Screening crystals that contain zirconium for a given elastic constant C12

The aim is to find, among 11 crystals that contain zirconium, a crystal whose elastic constant C12 is 229.74 GPa within 5.00 GPa. Each candidate is calculated in turn with SevenNet-l3i5 in SevenNet. The following values of volume per atom for the candidates come from earlier calculations.

| candidate | volume per atom (Å³) |
|---|---|
| Zr4CuHg (P4/mmm) | 21.243 |
| ZrHf3N4 (R-3m) | 11.831 |
| Zr4HfO10 (I4/m) | 11.284 |
| ZrRu3B2 (P6/mmm) | 12.811 |
| ZrTi2Cr2N5 (R3m) | 9.769 |
| ZrNbC2 (P4/nmm) | 12.332 |
| Ca2ZrSnO6 (P4/mmm) | 13.919 |
| Zr3As4 (I-43d) | 19.465 |
| Zr4HfO10 (R-3m) | 11.283 |
| BaNaZrTaO6 (F-43m) | 14.082 |
| La3ZrO (Pm-3m) | 26.273 |

Among crystals that contain zirconium, a larger volume per atom mostly goes with a lower elastic constant C12, according to earlier results. The choice of candidate follows this. Zr3As4 comes first. Its elastic constant C12 is 107.45 GPa. That lies below the target. Choosing a smaller volume per atom leads to ZrTi2Cr2N5, at 9.769 Å³, which gives 232.43 GPa. It is therefore the crystal that was sought, and no further candidates need checking.